Choice of pressure for a set density of SrCaSn2O6 (Fm-3m)

This entry seeks the pressure at which SrCaSn2O6 (Fm-3m) has a density of 5.998 g/cm³. A deviation of 0.010 g/cm³ is accepted. The runs use PBEsol in GPAW. Only the settings 0, 2.5, 5 and 7.5 GPa are available for runs.

A first calculation at 2.5 GPa yields 5.914 g/cm³. It is known that pressure raises the density. The value reached so far is too low. The next run therefore uses 5 GPa. Its result is 5.998 g/cm³. The tolerance is met. The search is complete after two runs.